**Search among crystals of space group Cmmm that contain bromine for a target maximum zone-centre phonon frequency without LO shift**

Among 8 crystals of space group Cmmm that contain bromine, one with a maximum zone-centre phonon frequency without LO shift of 332.9 cm⁻¹ within 3.0 cm⁻¹ is sought. PBE+D3(BJ) calculations in VASP treat one candidate at a time.

Known values of mean atomic mass for all candidates:

| candidate | mean atomic mass (u) |
|---|---|
| LiInBr4 | 74 |
| LiGaBr4 | 66 |
| LiScBr4 | 62 |
| AlAuBr4 | 91 |
| TiBr2F2 | 49 |
| LiBiBr2Cl2 | 74 |
| AlCuBr4 | 68 |
| LiAlBr4 | 59 |

In earlier results for crystals of space group Cmmm that contain bromine, those whose mean atomic mass is higher mostly have a lower maximum zone-centre phonon frequency without LO shift. The selection follows this rule, restricted to crystals of space group Cmmm that contain bromine. A first calculation for LiAlBr4 yields 356.3 cm⁻¹. Too high: the search moves to a higher mean atomic mass, choosing LiGaBr4 (66 u). The result is 337.8 cm⁻¹. Linear estimate: a mean atomic mass of about 68 u. The nearest remaining candidate, AlCuBr4 (68 u), gives 331.1 cm⁻¹. The search stops here, since this crystal meets the target. Total: three runs.